**Selecting from crystals that contain indium by formation energy**

A formation energy of -2.04 eV/atom, within 0.10 eV/atom, is sought among 11 crystals that contain indium, calculating the candidates one by one with PBE+U in VASP.

The mean atomic mass of each candidate is already known and is listed below.

```
candidate,structure,mean atomic mass (u)
Na2EuIn4,Cmcm,94
V2InAgO6,Cmcm,42
Eu2In8Ir,P4/mmm,129
InCoF5,Cmcm,38
Ba3GdInS6,R-3c,80
Eu2Zn2In,P4/mbm,110
Cr2InSbO8,C2/c,39
CsInNiF6,Imma,47
Ca2InCoO5,Cc,37
SmEu2InCo3,Cmcm,107
GdAlGa6In3,R-3c,86
```

Among crystals that contain indium, a higher mean atomic mass has mostly come with a higher formation energy in earlier results, which guides the selection.

The calculation for SmEu2InCo3, taken first, yields -0.04 eV/atom. Too high. Moving to a lower mean atomic mass, the next candidate is CsInNiF6 (47 u), which gives -2.77 eV/atom. The result is too low, which points to a higher mean atomic mass. The next candidate is therefore Ba3GdInS6, with a mean atomic mass of 80 u, and it gives -2.07 eV/atom. With this value inside the tolerance, the search is complete after three runs.